### Screening point defects in crystals that contain zirconium by change in volume per atom

Among 9 point defects in crystals that contain zirconium, which one has a change in volume per atom of -1.128 %, to within 0.080 %? Each candidate is calculated in turn with PBE+D3(BJ), using VASP. For each candidate the distance to the site's neighbours is known from earlier work, and the values are shown below.

| candidate | crystal structure | defect | mean distance to neighbours (Å) |
|---|---|---|---|
| ZrPdWS6 | Cm | Se-doped, cell of 27 atoms | 2.62 |
| Zr2SeS3 | P3m1 | 16.7% As | 2.75 |
| ZrS2 | CdI2 type | Cl-doped, cell of 27 atoms | 2.69 |
| ZrTiSn2S8 | P3m1 | 12.5% P | 2.49 |
| Zr2HfS6 | C2/m | 16.7% Sb | 2.59 |
| ZrSnSe3S | Cm | Ta-doped, cell of 36 atoms | 2.56 |
| ZrTaSe4 | C2/c | 25% Al | 2.56 |
| ZrHfS4 | P-3m1 | Al-doped, cell of 24 atoms | 2.44 |
| ZrHf3Se3S5 | Pm | I-doped, cell of 24 atoms | 2.93 |

Previous work on point defects in crystals that contain zirconium shows that a larger distance to the site's neighbours mostly comes with a larger change in volume per atom, which gives us a sensible order in which to try the candidates. For Cl-doped ZrS2, the first candidate, the calculated change in volume per atom is 0.057 %. The result is above the target, so we move to a crystal with a smaller distance to the site's neighbours. We choose Zr2HfS6 with 16.7% Sb (2.59 Å), which gives 0.916 %. The rule of thumb fails here: Zr2HfS6 with 16.7% Sb lies further from the target than before. The distance to the site's neighbours is not all that counts, and the search continues. To bring the value down, we pick a crystal with a smaller distance to the site's neighbours: Al-doped ZrHfS4, at 2.44 Å. This gives -2.441 %. A linear estimate from the last two results suggests a distance to the site's neighbours of about 2.50 Å. Among those left, ZrTiSn2S8 with 12.5% P is nearest, with 2.49 Å. Its result is -1.093 %. This is the crystal we were looking for, so the search stops here.